Among 11 crystals of space group R3m, we seek a maximum zone-centre phonon frequency without LO shift of 478.18 cm⁻¹, within 7.00 cm⁻¹. Each trial is one PET-OMat-S+D3(BJ) calculation in UPET.

Below, mean nearest-neighbour distance for each candidate, taken from earlier calculations.

| candidate | mean nearest-neighbour distance (Å) |
|---|---|
| In8TeSe6S | 2.65 |
| ScSbTe2S | 2.80 |
| Mg2PI | 2.53 |
| Si3Ge6Sn5 | 2.52 |
| SiPbAs2 | 2.46 |
| Ga2TeS | 2.48 |
| Mg2PCl | 2.45 |
| GaInSe2 | 2.58 |
| Al2SeS | 2.38 |
| YBiSe2S | 2.78 |
| Mg2PBr | 2.48 |

Earlier results for crystals of space group R3m show that a larger mean nearest-neighbour distance mostly goes with a lower maximum zone-centre phonon frequency without LO shift. This guides the choice.

Calculating In8TeSe6S first yields a maximum zone-centre phonon frequency without LO shift of 256.30 cm⁻¹. This is too low, so a crystal with a smaller mean nearest-neighbour distance comes next: Al2SeS, with a mean nearest-neighbour distance of 2.38 Å. It gives 475.53 cm⁻¹. This is the crystal sought, found after two runs.